Among 11 crystals that contain hafnium, one is sought whose volume per atom equals 15.5 Å³ to within 0.3 Å³. Calculations with PBEsol in CP2K 2026.2 are made for a single candidate at a time. For each candidate, the mean atomic mass is available in advance, as follows.

| candidate | mean atomic mass (u) |
|---|---|
| HfPbO3 (R3m) | 87 |
| Hf3Si3N8 (P-6) | 52 |
| Zr2HfPb3O9 (P3m1) | 75 |
| ZrHfW2Mo2 (Imm2) | 138 |
| HfRhSi (P-62m) | 103 |
| Zr2HfGeO8 (I-4) | 47 |
| HfGeSe (P4/nmm) | 110 |
| ZrHf2SnO8 (Pmm2) | 58 |
| Ba2HfTiO6 (Pmm2) | 60 |
| HfRu (CsCl type) | 140 |
| HfRu2MoN2 (P4mm) | 84 |

The choice is guided by earlier results for crystals that contain hafnium, in which a higher mean atomic mass usually accompanies a larger volume per atom.

1. Starting with HfGeSe gives a volume per atom of 18.7 Å³.
2. The result lies above the target. The next choice, Zr2HfPb3O9, has a lower mean atomic mass of 75 u and gives 14.4 Å³.
3. Linear estimate from the last two results: mean atomic mass about 84 u. Closest remaining candidate: HfRu2MoN2, at 84 u. Result: 12.4 Å³.
4. The rule of thumb fails for HfRu2MoN2, whose result lies further from the target, so the mean atomic mass cannot be all that matters. The search continues from here. Since the result is below the target, HfRhSi is chosen next for its higher mean atomic mass of 103 u. Its result is 15.4 Å³.

That matches the target of 15.5 Å³ to within tolerance, so this crystal is the one sought, found after four runs.